# A search over the biaxial strain in the (0001) plane for the volume per atom of Co7Rh3 (P3m1)

The target is a volume per atom of 11.37 Å³ for Co7Rh3 (P3m1), with a tolerance of 0.03 Å³, and the setting to be varied is the biaxial strain in the (0001) plane. The calculations are done with PBEsol in VASP 6.6.1. For this question, the available settings are -2, -1, 0, +1 and +2 %. Runs at any setting in between cannot be made.

The initial run is made at 0 % and gives 11.52 Å³.

Stretching a crystal usually gives it more volume, as is known from physics. With the current value too high, this fixes the side on which the next setting lies, and -1 % was therefore run. Its result was 11.36 Å³.

This is within the tolerance, and the search ends here after two runs.